At which pressure does the density of SrAl2Si2 (P-3m1) reach 2.881 g/cm³, within 0.010 g/cm³? Calculations with PBE in GPAW 26.7.0 can answer this. Runs were possible at a fixed set of settings only. These were 0, 1.5, 3 and 6 GPa.

We start at 1.5 GPa. The result is 2.945 g/cm³. The search tries 0 GPa next and gets 2.874 g/cm³. The reason for this choice is simple. The value was too high, and pressure raises the density. The value is within the tolerance. No further runs are needed. Exactly 2.881 g/cm³ would lie near 0.15 GPa, if we interpolate between the runs.